We look for the biaxial strain in the (100) plane that brings the effective hole mass of YB3O6 (Ibam) to 2.361 mₑ, allowing a tolerance of 0.010 mₑ. The calculations use r2SCAN+SOC in the unnamed plane-wave code. Since calculations could be done at -2.4, -1.2, 0, +1.2 and +2.4 % only, the question must be answered among these values.

We begin at 0 % and obtain 2.279 mₑ. We are below the target, but one result is not enough to fix the direction. A run at +2.4 % gives 2.110 mₑ. From a straight line through the two latest points, the target should lie at roughly -1.2 %. A run at -1.2 %, the nearest setting to this, yields 2.354 mₑ. The result is therefore acceptable and no further runs are needed.